Setting the volume per atom of Mg4HfSiO8 (C2/m) through adjustment of the strain along [010] under uniaxial stress

For Mg4HfSiO8 (C2/m), the strain along [010] under uniaxial stress is sought at which the volume per atom equals 10.576 Å³ within 0.009 Å³. The search uses SCAN as implemented in VASP. Calculations can be run only at the following settings: -2, -1, 0, +1 and +2 %.

At 0 %, the starting point, the result is 10.535 Å³. It is known that stretching a crystal usually gives it more volume. With the present value too low, the search therefore moves to +1 %, which returns 10.579 Å³.

This falls within tolerance, so the search is complete after two runs. An interpolation between runs places the exact value of 10.576 Å³ at around +0.93 %.